### Searching among indium-doped crystals that contain nitrogen for a crystal with a prescribed gap between filled and empty levels

In this protocol the gap between filled and empty levels of 9 indium-doped crystals that contain nitrogen is calculated one crystal after the other with PBE in VASP 6.6.1 until one of them reaches 2.5 eV within 0.1 eV.

For each candidate, the change in volume per atom is already known from previous calculations, as the table shows.

```
candidate   crystal structure                      defect  change in volume (%)
Ge2SiN4                 I-42d  In-doped, cell of 28 atoms                   4.9
Sc2GaN3                 P-3m1  In-doped, cell of 24 atoms                   1.2
Zn3Si2GeN6               P31m  In-doped, cell of 36 atoms                   2.6
Sc3Al2N5                 R-3m  In-doped, cell of 40 atoms                   2.4
Si3GeSn2N8                 C2  In-doped, cell of 28 atoms                   4.7
AlN               zinc blende  In-doped, cell of 54 atoms                   1.6
Y3SiBrN4                P-43m  In-doped, cell of 36 atoms                   0.0
Al2GaN3                  P3m1  In-doped, cell of 48 atoms                   1.5
Si3Ge3N8                 Imm2  In-doped, cell of 28 atoms                   5.1
```

Earlier results for indium-doped crystals that contain nitrogen show that those with a larger change in volume per atom mostly have a smaller gap between filled and empty levels, and this guides the choice of the next candidate.

For In-doped Ge2SiN4, with which the search opens, the result is 0.0 eV. Because the last result is too low, we move to In-doped Al2GaN3, whose change in volume per atom of 1.5 % is smaller. The calculation yields 2.5 eV. The crystal therefore matches the target within the tolerance and is the one the search was looking for.